### Tuning the minimum direct gap of SrPtTeO6 (P312) by biaxial strain in the (0001) plane

The aim is to find the biaxial strain in the (0001) plane at which the minimum direct gap of SrPtTeO6 (P312) reaches 2.5 eV, within 0.1 eV. This is determined from PBEsol calculations in VASP 6.6.1. No runs can be made at settings other than -4.5, -3, -1.5 and 0 %.

At -3 %, the first calculation gives 2.7 eV. Since the result is too high and the direction of change is unknown from one point, a run at -4.5 % is added. It yields 2.8 eV. The linear estimate from the last two runs is about 0.0 %. The closest setting that can be run is 0 %, and it gives 2.3 eV. A straight line through the last two runs reaches the target at about -1.8 %. The nearest available setting is -1.5 %, which gives 2.5 eV. This run is within the tolerance. No further settings are tried.